**Which biaxial strain in the (100) plane gives Ga2In4AsP5 (Pm) the minimum direct gap we want**

So for Ga2In4AsP5 (Pm), we're looking for the biaxial strain in the (100) plane where the minimum direct gap comes out at 1.041 eV, within 0.005 eV. The runs are HSE06@PBE, done in GPAW. One thing to know: the crystal structures came from an earlier relaxation with PBE. The choices are -2, -1, 0, +1 and +2 %. Those are the only settings we can run.

First run: 0 %. Result: 1.001 eV.

That's too low. One run doesn't tell us which way to go. So we try -1 % next. It gives 1.025 eV.

Draw a straight line through the last two runs. It hits the target at about -1.7 %. The nearest setting we can use is -2 %. There we get 1.043 eV.

This one is within the tolerance. So we are finished. It took three runs.